This example asks at which pressure the lattice parameter c of Al2GaAs2P (P3m1) equals 9.685 Å, to within 0.005 Å. We answer it by calculations in tblite 0.8.0 with GFN1-xTB. Calculations are available only at the following settings: 0, 0.5, 1 and 2 GPa.

At 1 GPa, the first calculation gives 9.659 Å.

The value so far is too low. Since pressure usually shortens the lattice parameters, the next setting should lie on the side this indicates, so we try 0.5 GPa. It gives 9.682 Å. The search therefore ends after two runs, since the result is within the tolerance.